# Selection from crystals that contain hafnium by formation energy

Among 12 crystals that contain hafnium, one with a formation energy of -1.82 eV/atom, within 0.10 eV/atom, was sought. Each candidate was calculated in turn with revPBE in SIESTA. The candidates, with their mean nearest-neighbour distance from earlier calculations, were as follows.

| candidate | structure | mean nearest-neighbour distance (Å) |
|---|---|---|
| HfCo3P2 | P6/mmm | 2.367 |
| Sr3Hf2O7 | I4/mmm | 2.218 |
| HfSnPb2O6 | Fm-3m | 2.259 |
| Zr3Hf2N5 | Immm | 2.277 |
| ZrHf2N4 | spinel | 2.141 |
| Hf2ZnPt | P4mm | 2.816 |
| ZrHf3O8 | P-43m | 2.112 |
| HfSi5Ge5C | Cm | 2.287 |
| Hf2SnPbO6 | P4/mmm | 2.257 |
| HfGeO4 | F-43m | 1.804 |
| HfSiO4 | Cmmm | 1.874 |
| ZrHfN2F2 | P-4m2 | 2.256 |

The candidates were ordered using earlier results for crystals that contain hafnium: in those, a larger mean nearest-neighbour distance mostly meant a higher formation energy. HfCo3P2 came first and gave a formation energy of -0.62 eV/atom. Being too high, the result pointed to a smaller mean nearest-neighbour distance. ZrHf3O8 (2.112 Å) was calculated next and gave -3.30 eV/atom. A straight line through the last two results put the target at a mean nearest-neighbour distance of about 2.253 Å. Of the candidates left, ZrHfN2F2 came nearest, at 2.256 Å, and gave -2.41 eV/atom. Drawing a straight line through the last two results gave a mean nearest-neighbour distance of about 2.351 Å. HfSi5Ge5C, at 2.287 Å, was closest among those left and gave 0.10 eV/atom. This was too high, so a crystal with a smaller mean nearest-neighbour distance came next: Hf2SnPbO6, whose mean nearest-neighbour distance was 2.257 Å. It gave -2.46 eV/atom. This was too low, so a crystal with a larger mean nearest-neighbour distance came next: Zr3Hf2N5, whose mean nearest-neighbour distance was 2.277 Å. It gave -1.81 eV/atom. This crystal met the target within the tolerance, so the search ended here.